Task: find, among 11 crystals that contain silver, a crystal whose density is 4.828 g/cm³ (tolerance 0.300 g/cm³). Method: revPBE, program: GPAW, one candidate per run.

Known in advance for every candidate: the mean atomic mass.

| candidate | structure | mean atomic mass (u) |
|---|---|---|
| Ag3Pt | Cu3Au type | 129.67 |
| Zr3Ag | Cu3Au type | 95.39 |
| AlCu2Ag | F-43m | 65.49 |
| AgPtMo6 | Pm-3 | 109.83 |
| AgPt | P4/mmm | 151.48 |
| AgW | CsCl type | 145.86 |
| ZrZnAgC2 | I-4m2 | 57.70 |
| Cu2AgSn | F-43m | 88.42 |
| TiCu2Ag | F-43m | 70.71 |
| NiCu2Ag | F-43m | 73.41 |
| Y2MgAg2Sn | P3m1 | 89.43 |

Among crystals that contain silver, a higher mean atomic mass has mostly gone with a higher density in earlier results. The search uses this as a guide.

For Y2MgAg2Sn, the first candidate, the calculated density is 6.003 g/cm³. To lower the result, TiCu2Ag is taken next, with a lower mean atomic mass of 70.71 u. It gives 7.836 g/cm³. The result for TiCu2Ag moved away from the target, against the rule of thumb. The mean atomic mass is therefore not all that counts. The search continues. Since the value exceeds the target, we move to a lower mean atomic mass and take ZrZnAgC2, whose mean atomic mass is 57.70 u. The result is 4.919 g/cm³. The tolerance is met, and the search ends with this crystal.